### Finding the pressure at which AlAuCl4 (C2/m) reaches the wanted band gap

The question here is at which pressure the band gap of AlAuCl4 (C2/m) reaches 1.607 eV, within 0.008 eV. I answered it with PBE+D3(BJ) calculations in GPAW. Keep in mind that we can run it at 0, 1, 2, 3 and 4 GPa, and at no other setting.

At 4 GPa, the first calculation gave 1.661 eV. Next comes 2 GPa, with a result of 1.556 eV. The reason for this choice is that the first run, at an end of the available settings, gave a value that was too high, which leaves only one side open. The linear estimate from the two latest runs is about 3.0 GPa. At 3 GPa, the nearest setting available, the result was 1.601 eV. This result is close enough to 1.607 eV, so no further runs are needed. The search took three runs in total.

Here are all the runs described above, in the order I made them.

\begin{tabular}{lr}
\hline
pressure (GPa) & band gap (eV) \\
\hline
4 & 1.661 \\
2 & 1.556 \\
3 & 1.601 \\
\hline
\end{tabular}